This section describes a search among 11 crystals of space group P-6m2 for an elastic constant C13 of 73.2 GPa, with a tolerance of 9.0 GPa. Calculations are performed with SevenNet-0 in SevenNet 0.13.0, one candidate at a time.

Below, each candidate is listed with its volume per atom from earlier calculations.

| candidate | volume per atom (Å³) |
|---|---|
| KMg4AsO3 | 19.29 |
| AlCo2Ag | 13.36 |
| Nb2CO | 11.44 |
| Na6BiAs | 28.89 |
| TaW2N3 | 10.55 |
| Co3Cu | 11.07 |
| Mn3Al3Rh2 | 15.41 |
| Ru8SiGe3 | 14.05 |
| Sc4AgPb | 22.99 |
| W3Mo2C5 | 10.52 |
| Y2BeP2S | 25.04 |

The choice of candidates is guided by earlier results for crystals of space group P-6m2, in which a larger volume per atom mostly goes with a lower elastic constant C13.

1. As the first candidate, Ru8SiGe3 is calculated, and its elastic constant C13 comes out as 201.6 GPa.
2. This result is above the target, so a crystal with a larger volume per atom is taken next: Sc4AgPb, whose volume per atom is 22.99 Å³. It gives 48.2 GPa.
3. The last result falls short of the target. A candidate with a smaller volume per atom is therefore calculated: KMg4AsO3 (19.29 Å³), which yields 19.3 GPa.
4. The calculation of KMg4AsO3 does not follow the rule of thumb, as the result moved away from the target. Other factors besides the volume per atom are thus involved, and the search continues. A smaller volume per atom is sought in the next candidate because the last result lies below the target. This leads to Mn3Al3Rh2, with 15.41 Å³, which gives 76.8 GPa.

The target is thereby met within the tolerance, and this crystal is taken as the one looked for.